Which of 11 crystals that contain germanium has an elastic constant C12 of 30.0 GPa, within 3.0 GPa? The elastic constant C12 is calculated for one candidate at a time, with rev-vdW-DF2 in VASP.

The volume per atom of each candidate is known from earlier calculations and is listed below.

| candidate | structure | volume per atom (Å³) |
|---|---|---|
| GeSnO2 | P4/nmm | 16.04 |
| GeSe | rock salt | 22.41 |
| GeSeS | P3m1 | 21.37 |
| La2GeBr2 | R-3m | 33.20 |
| GeSe | P6_3mc | 24.04 |
| Ge3Te2Se | P3m1 | 25.97 |
| GeH | P-3m1 | 17.72 |
| GeSe2 | CdI2 type | 22.96 |
| GePbC2 | P-6m2 | 18.05 |
| GePbBr6 | P312 | 34.52 |
| InGeTe3 | P-31m | 31.92 |

Earlier results indicate that, for crystals that contain germanium, the elastic constant C12 is mostly lower where the volume per atom is larger. The choice of candidates follows this pattern. The search begins with GePbBr6. Its elastic constant C12 is 10.4 GPa. The value falls short of the target, so the next choice is InGeTe3, whose volume per atom is smaller at 31.92 Å³. Its result is 23.1 GPa. Since the value is too low, we turn to Ge3Te2Se, with a smaller volume per atom of 25.97 Å³. The result is 20.5 GPa. Contrary to the rule of thumb, Ge3Te2Se took the value further from the target. The volume per atom is clearly not all that counts, and the search continues. To bring the value up, the search moves to a smaller volume per atom. With 24.04 Å³, GeSe (P6_3mc) is chosen, and it gives 32.0 GPa. The result is close enough to 30.0 GPa, so this crystal is the one the search was looking for.